Finding the strain along [11-20] under uniaxial stress that gives CdZnS2 (P3m1) a chosen volume per atom

Which strain along [11-20] under uniaxial stress gives CdZnS2 (P3m1) a volume per atom of 22.36 Å³ within 0.02 Å³? Runs with Stillinger-Weber in LAMMPS answer this. Calculations can be run at 0, +1, +2 and +3 % and at no other settings.

The first run, at 0 %, gives 22.15 Å³. +2 % comes next, because the value is too low and stretching a crystal usually gives it more volume. It yields 22.35 Å³. The search is complete after two runs, as this result lies within tolerance.